# Band gap as a selection criterion for crystals of space group I-42d

Among 12 crystals of space group I-42d we look for a crystal whose band gap is 1.121 eV to within 0.100 eV. Each candidate is calculated separately with PBEsol, using SIESTA 5.4.2. Structural relaxation preceded the calculations and was done with HSE06.

Known mean atomic masses of the candidates:

| candidate | mean atomic mass (u) |
|---|---|
| CaPbP2 | 77.31 |
| GaCuSe2 | 72.80 |
| MgPbP2 | 73.36 |
| GaCuTe2 | 97.12 |
| CuBSe2 | 58.07 |
| ZnCN2 | 26.35 |
| CuBS2 | 34.62 |
| MgZnSe2 | 61.91 |
| AlCuSe2 | 62.12 |
| MgCN2 | 16.08 |
| AgInTe2 | 119.47 |
| AlAgSe2 | 73.20 |

For crystals of space group I-42d, earlier results suggest that a higher mean atomic mass usually comes with a smaller band gap, so the choice follows that trend.

1. The calculation for AgInTe2, the first candidate, gives a band gap of 0.158 eV.
2. A candidate with a lower mean atomic mass should bring the value up. The next one is GaCuTe2, whose mean atomic mass is 97.12 u, and it gives 0.340 eV.
3. The last value is too low. Choosing a lower mean atomic mass leads to CaPbP2, with a mean atomic mass of 77.31 u, which gives 0.861 eV.
4. A straight line through the last two results puts the target at a mean atomic mass of about 67.42 u. Of the remaining candidates, AlCuSe2 comes nearest (62.12 u) and gives 1.098 eV.

The search ends here after four runs: this crystal meets the target.